## Picking a crystal by its density of states near the Fermi level among crystals of space group P-3m1 that contain arsenic

We search 11 crystals of space group P-3m1 that contain arsenic for a density of states near the Fermi level of 0.704 states/eV per atom, within 0.020 states/eV per atom, calculating one candidate after another with PBEsol in GPAW.

Earlier calculations give the volume per atom of each candidate. The table below lists them.

| candidate | volume per atom (Å³) |
|---|---|
| As3Se2S | 19.982 |
| Al3AsP2 | 16.711 |
| VFeAs2 | 14.316 |
| VMnAs2 | 14.961 |
| VCrAs2 | 15.409 |
| Sr2NbAsTe6 | 30.607 |
| GaAlAs2 | 18.632 |
| NbMnAs2 | 15.804 |
| CrFeAs2 | 14.389 |
| GaAl3As4 | 18.371 |
| AlInAs2 | 20.475 |

In earlier results for crystals of space group P-3m1 that contain arsenic, the density of states near the Fermi level was mostly lower where the volume per atom was larger. This tells us which candidate to try next. First up is NbMnAs2, which gives 0.601 states/eV per atom. The result falls short, so we pick VFeAs2, whose volume per atom is smaller at 14.316 Å³. We get 0.928 states/eV per atom. From the last two results, a straight line gives a volume per atom of about 15.335 Å³. Closest among the rest is VCrAs2 at 15.409 Å³, which gives 0.712 states/eV per atom. The search stops with this crystal, since it is the one we were looking for.